For ScSb (rock salt), we look for the share of Sb replaced by P that gives a longitudinal speed of sound of 4.6 km/s within 0.1 km/s, using PBEsol calculations in Quantum ESPRESSO. The setup permits runs at 0, 25, 50, 75 and 100 %. No intermediate or further settings enter the calculation.

At 75 %, the first calculation yields 6.4 km/s.

This is too high, and one run does not show which way to go, so we make a second run at 100 %. It gives 7.5 km/s.

A straight line through the two latest runs points to about 34 %. The closest available setting, 25 %, returns 5.1 km/s.

A straight line through the last two runs reaches the target at about 9 %. The nearest available setting is 0 %, and it gives 4.6 km/s.

That meets the tolerance, so no further run is needed.